# Search over biaxial strain in the (001) plane for a prescribed volume per atom of LuNbSi2O8 (I-4m2)

At which biaxial strain in the (001) plane does LuNbSi2O8 (I-4m2) attain a volume per atom of 10.184 Å³, within a tolerance of 0.040 Å³? Calculations with LDA in GPAW are used to answer this. Runs can be carried out at -3, -1.5, 0, +1.5 and +3 % only.

The search begins at 0 %, where the result is 10.590 Å³.

The present value is too high. As stretching a crystal usually gives it more volume, the appropriate next setting is −1.5 %. The calculation at this setting gives 10.374 Å³.

A straight line through the last two runs reaches the target at about −2.8 %. The nearest available setting is −3 %, which gives 10.169 Å³.

The deviation from 10.184 Å³ is within the tolerance. The search is therefore complete after three runs.